At which pressure does the Fermi velocity of Os (hcp) come to 8.226 ×10⁵ m/s? We accept results within 0.006 ×10⁵ m/s. The calculations use PBEsol in CP2K. The runs are limited to 0, 1.5, 3, 4.5 and 6 GPa.

The first run is at 4.5 GPa. It gives 8.209 ×10⁵ m/s. The result is too low. One run is not enough to show the direction. So we also run at 3 GPa, which gives 8.177 ×10⁵ m/s.

The last two runs give a linear estimate of about 5.3 GPa. The nearest available setting is 6 GPa. It gives 8.239 ×10⁵ m/s. The settings 4.5 GPa and 6 GPa are neighbours. The target of 8.226 ×10⁵ m/s lies between their results. Neither result is within the tolerance. The closest one is 6 GPa, with 8.239 ×10⁵ m/s. A straight line between the two results reaches the target at about 5.4 GPa.